**A target defect formation energy sought across aluminium vacancies**

Out of 9 aluminium vacancies, the search looks for one with a defect formation energy of 0.80 eV ± 0.20 eV. Each candidate is calculated in turn with r2SCAN in VASP.

The table below lists, for each candidate, the maximum shift of a host atom obtained in earlier calculations.

\begin{tabular}{lrrr}
\hline
candidate & crystal structure & defect & max. shift of a host atom (Å) \\
\hline
AlGa2Sb3 & P3m1 & Al vacancy, cell of 23 atoms & 0.28 \\
Al3PN2 & P3m1 & Al vacancy (site 3 of 6), cell of 35 atoms & 0.48 \\
Al4In2P5N & Cm & Al vacancy (site 3 of 4), cell of 23 atoms & 2.08 \\
AlInS3 & R3c & Al vacancy, cell of 29 atoms & 0.24 \\
AlCu3 & Pmmm & Al vacancy, cell of 31 atoms & 0.08 \\
Al7Sb6As & R3m & Al vacancy (site 2 of 7), cell of 41 atoms & 0.34 \\
AlGaS3 & Cm & Al vacancy (4-fold site), cell of 29 atoms & 0.70 \\
Al5Cu & P-3m1 & Al vacancy (site 2 of 3), cell of 23 atoms & 0.04 \\
Al3Ga2InN6 & Cm & Al vacancy (site 1 of 3), cell of 35 atoms & 0.31 \\
\hline
\end{tabular}

The search draws on a tendency seen in earlier results for aluminium vacancies, where those with a larger maximum shift of a host atom mostly also have a higher defect formation energy. The first candidate is the Al vacancy in Al3Ga2InN6, with a defect formation energy of 9.45 eV. As the result exceeds the target, the next candidate should have a smaller maximum shift of a host atom. The Al vacancy in Al5Cu, with 0.04 Å, yields 0.57 eV. A straight line through the last two results puts the target at a maximum shift of a host atom of about 0.05 Å. Of the remaining candidates, the Al vacancy in AlCu3 comes nearest (0.08 Å) and gives 1.66 eV. The search closes here without a result. According to the results collected and the rule used to guide the search, a crystal meeting the aim would have a maximum shift of a host atom from 0.04 Å to 0.08 Å, and no untried candidate lies in this range. The closest approach, 0.57 eV, belongs to the Al vacancy in Al5Cu.